Target band gap for Ga3AlN4 (P3m1): search over strain along [0001] under uniaxial stress

The aim is to find the strain along [0001] under uniaxial stress at which the band gap of Ga3AlN4 (P3m1) reaches 2.27 eV, within 0.01 eV. This is determined by calculations with PBEsol in VASP 6.6.1. Calculations are available only at the following settings: -1.6, -0.8, 0, +0.8 and +1.6 %.

The first run, at -1.6 %, gives 2.40 eV. The first run used the extreme setting at one end of the available range, and its value was already too high. Only settings on one side of it could therefore bring the value down, and the next run used 0 %, which gave 2.27 eV. The result agrees with the target of 2.27 eV within the tolerance, so no further runs were made.